The question addressed here is which biaxial strain in the (001) plane brings the density of Sr2HfTiO6 (P4/mmm) to 6.277 g/cm³, to within 0.020 g/cm³, and it is answered by a series of PBEsol calculations with VASP. The setup permits computations at -2, -1, 0, +1 and +2 %, and no further settings are included in the series.

The first run, at +1 %, gives 6.367 g/cm³.

As the current result is too high and stretching a crystal usually lowers its density, the search continues on the side this indicates, with +2 %. That run gives 6.270 g/cm³.

This lies within the tolerance around the target of 6.277 g/cm³, so the search ends here after two runs.